Goal: a maximum zone-centre phonon frequency without LO shift of 689.59 cm⁻¹, within 7.00 cm⁻¹. Candidates: 9 crystals of space group Pmm2 that contain nitrogen. Method: PET-OMat-S in UPET 0.3.1, one candidate per run. From earlier calculations, the mean nearest-neighbour distance of each candidate is known:

| candidate | mean nearest-neighbour distance (Å) |
|---|---|
| TiNb3N4 | 2.194 |
| GaInSbN | 2.241 |
| TaNbV2N4 | 2.141 |
| ZrWN2 | 2.215 |
| Ga2B2AsN3 | 1.772 |
| Nb3AlCN3 | 2.142 |
| TiTa2NbN4 | 2.212 |
| ZrTiW2N4 | 2.169 |
| TaNb3As2N2 | 2.407 |

In crystals of space group Pmm2 that contain nitrogen, mean nearest-neighbour distance and maximum zone-centre phonon frequency without LO shift mostly move in opposite directions: a larger mean nearest-neighbour distance goes with a lower maximum zone-centre phonon frequency without LO shift. Earlier results show this, and we use it here. For TaNbV2N4, the first candidate, the maximum zone-centre phonon frequency without LO shift is 707.15 cm⁻¹. Since the result is too high, we choose a crystal with a larger mean nearest-neighbour distance. This is ZrTiW2N4, at 2.169 Å. Its result is 620.20 cm⁻¹. Too low. We move to a smaller mean nearest-neighbour distance and pick Nb3AlCN3, whose mean nearest-neighbour distance is 2.142 Å. This gives 632.21 cm⁻¹. Result: no match. By the search rule and the data so far, the mean nearest-neighbour distance should lie between 2.141 Å and 2.142 Å. The remaining candidates all fall outside this range. Closest result: TaNbV2N4, with 707.15 cm⁻¹.